Which of 13 crystals of space group I4/mmm has a maximum zone-centre phonon frequency without LO shift of 186.0 cm⁻¹, within 20.0 cm⁻¹? Runs with PBEsol in VASP test one candidate at a time. The table gives the known mean atomic mass of each candidate.

| candidate | mean atomic mass (u) |
|---|---|
| Zr4P4C | 55.6 |
| Lu2InN3 | 84.5 |
| Na6SeS2 | 31.2 |
| LaOs2Si2 | 115.1 |
| ZnPb2TeSe2 | 127.6 |
| ZnRe2 | 145.9 |
| Nb3Cu2 | 81.2 |
| InO | 65.4 |
| BaSrBi | 144.6 |
| MnAu2 | 149.6 |
| TaSi2 | 79.0 |
| ZnN2 | 31.1 |
| SrRu2As2 | 87.9 |

For crystals of space group I4/mmm, earlier results link mean atomic mass and maximum zone-centre phonon frequency without LO shift. A higher mean atomic mass mostly comes with a lower maximum zone-centre phonon frequency without LO shift. The choice below follows this.

First candidate: ZnRe2. Its maximum zone-centre phonon frequency without LO shift comes out at 226.2 cm⁻¹.

Above the target. Next candidate: MnAu2, with a higher mean atomic mass of 149.6 u. Result: 190.1 cm⁻¹.

This crystal is the one sought. The search ends.